### Finding the biaxial strain in the (001) plane that gives Ag3Pt (Cu3Au type) a desired Fermi velocity

We next determine the biaxial strain in the (001) plane that gives Ag3Pt (Cu3Au type) a Fermi velocity of 9.43 ×10⁵ m/s, within 0.01 ×10⁵ m/s, through a series of r2SCAN calculations in VASP. Runs are available at 0, +0.75, +1.5 and +2.25 % and at no other settings.

At 0 %, the starting point, the result is 9.39 ×10⁵ m/s. Because the first run was already at a limit of the range and came out too low, the remaining choices all fall on one side. +0.75 % was next in line and produced 9.43 ×10⁵ m/s. That result lies within the tolerance, and no further runs were needed. The search took two runs in total.